## SrZrSe3 (P6_3/mmc): adjusting pressure to reach a given lattice parameter a

At what pressure does SrZrSe3 (P6_3/mmc) have a lattice parameter a of 7.0382 Å, to within 0.0050 Å? I find out with calculations in UPET 0.3.1, using PET-OMat-S. Only the settings 0, 0.5, 1, 1.5 and 2 GPa are open to calculation.

The run at 0 GPa comes first and gives 7.1233 Å. Because pressure usually shortens the lattice parameters, a value that is too high tells me which side to search. I choose 0.5 GPa and obtain 7.0966 Å.

On a straight line through the last two runs the target lies at about 1.59 GPa, so I go to 1.5 GPa, the nearest setting on offer. It gives 7.0478 Å. I keep going the same way, to 2 GPa, since the last step did not go far enough. It yields 7.0250 Å. Since the settings 1.5 GPa and 2 GPa are adjacent and bracket 7.0382 Å without either coming within the tolerance, no setting satisfies the target. I take 1.5 GPa, with 7.0478 Å, as the closest result. Linear interpolation between the two suggests about 1.71 GPa.